At what pressure is the density of CaSc2NbO6 (R32) equal to 4.37 g/cm³, within 0.02 g/cm³? PET-OMat-S calculations in UPET give the answer. The search is limited to 0, 3, 6 and 9 GPa, as runs at other settings are not possible.

The first run, at 0 GPa, gives 4.15 g/cm³.
3 GPa comes next, because pressure raises the density and the value so far is too low. It gives 4.26 g/cm³.
By a straight line through the last two points, the target lies at about 6.0 GPa. 6 GPa is the nearest setting and gives 4.36 g/cm³.
The result lies within the tolerance, so no further run is needed.